## Finding a chosen band gap among crystals that contain oxygen

The target is a band gap of 3.121 eV, within 0.200 eV. There are 13 crystals that contain oxygen to choose from. Candidates are calculated one by one, using G0W0@HSE06 in VASP. These calculations used fixed structures. They had been relaxed earlier with HSE06. No calculation is needed for the mean atomic mass. It is known for every candidate, as listed.

| candidate | structure | mean atomic mass (u) |
|---|---|---|
| Ba2HfTiO6 | P4/mmm | 59.7 |
| LaYAl2O6 | P4/mmm | 37.8 |
| Rb2O | antifluorite | 62.3 |
| NaNbO3 | cubic perovskite | 32.8 |
| Ba2TaBiO6 | C2/m | 76.1 |
| SiGeO4 | I-4 | 27.5 |
| BaSrSnO4 | Cmc2_1 | 58.2 |
| TiSi3O8 | P3m1 | 21.7 |
| NbAlO4 | C2/m | 30.6 |
| Ga2O3 | R-3c | 37.5 |
| Li8SiSnO8 | Amm2 | 18.4 |
| LaAlO3 | cubic perovskite | 42.8 |
| KTlO | C2/m | 86.5 |

The choice is guided by earlier results. In crystals that contain oxygen, the mean atomic mass and the band gap mostly move in opposite directions. A higher mean atomic mass points to a smaller band gap.

The search begins with Ba2HfTiO6. The band gap is 3.379 eV.

The result is above the target. A crystal with a higher mean atomic mass is needed. Rb2O has a mean atomic mass of 62.3 u, and it gives 3.224 eV.

That is close enough to 3.121 eV. So this crystal is the answer. It took two runs.